A crystal of required formation energy, sought among crystals of space group P2

Among 12 crystals of space group P2, one is sought whose formation energy lies within 0.10 eV/atom of −1.72 eV/atom. The formation energy is obtained candidate by candidate from PBE calculations in VASP 6.6.1. The mean nearest-neighbour distance of each candidate is known from earlier calculations and is listed below.

| candidate | mean nearest-neighbour distance (Å) |
|---|---|
| SiGeTeS3 | 2.25 |
| Li2ZnGe2O6 | 1.81 |
| NiPt | 2.62 |
| CrMoSb4 | 2.73 |
| GeBiSbTe4 | 2.89 |
| SiSnS4 | 2.23 |
| SiGeCO6 | 1.50 |
| LaScSi2Ge2 | 2.63 |
| Hf2SiSnO8 | 1.92 |
| Hf2TiMoSi8 | 2.56 |
| Hf2TiGeO8 | 1.94 |
| Zr3HfO8 | 2.05 |

For crystals of space group P2, earlier calculations indicate that the formation energy is mostly higher where the mean nearest-neighbour distance is larger. The selection of candidates follows this trend. The first candidate is Hf2TiMoSi8, with a formation energy of −0.49 eV/atom. The value lies above the target, so SiSnS4, whose mean nearest-neighbour distance of 2.23 Å is smaller, is calculated next, giving −0.39 eV/atom. Contrary to the rule of thumb, SiSnS4 lies further from the target, which shows that the mean nearest-neighbour distance is not all that counts. With the result above the target, Li2ZnGe2O6 follows, having a mean nearest-neighbour distance of 1.81 Å, which is smaller. Its result is −1.75 eV/atom. This crystal meets the target within the tolerance and is the one sought, found after three runs.